Selecting one of the crystals of space group P3m1 by its elastic constant C44

A crystal with an elastic constant C44 of 64 GPa, within 3 GPa, is sought among 12 crystals of space group P3m1. One candidate at a time is calculated with SevenNet-0 in SevenNet 0.13.0. The table below gives the mean nearest-neighbour distance of each candidate. All values come from earlier calculations.

\begin{tabular}{lr}
\hline
candidate & mean nearest-neighbour distance (Å) \\
\hline
Ag2AuSn & 2.89 \\
Co3Pd4Sn4 & 2.61 \\
LuScO3 & 2.16 \\
Y3AlIn2N6 & 2.15 \\
Li3LaAsP & 2.66 \\
Ti2Cr2SiC3 & 2.11 \\
HgCdSe2 & 2.70 \\
In2SbP & 2.65 \\
YAlO3 & 1.97 \\
FeCo2Ni & 2.43 \\
MgZn2SeS2 & 2.40 \\
AlCuTe2 & 2.58 \\
\hline
\end{tabular}

Earlier results for crystals of space group P3m1 show that those with a larger mean nearest-neighbour distance mostly have a lower elastic constant C44. This guides the choice among the candidates. The first calculation, for In2SbP, gives 9 GPa. The value lies below the target. The next choice is Ti2Cr2SiC3, with a smaller mean nearest-neighbour distance of 2.11 Å. It gives 76 GPa. The last two results, joined by a straight line, point to a mean nearest-neighbour distance of about 2.21 Å. LuScO3 is nearest among those left (2.16 Å) and gives 74 GPa. Since the value is too high, MgZn2SeS2 is taken next for its larger mean nearest-neighbour distance of 2.40 Å. The result is 21 GPa. By the search rule and the results so far, the wanted crystal should have a mean nearest-neighbour distance from 2.16 Å to 2.40 Å. Among the untried candidates, none has a mean nearest-neighbour distance in this range. The search therefore ends here. The closest result is 74 GPa, obtained for LuScO3.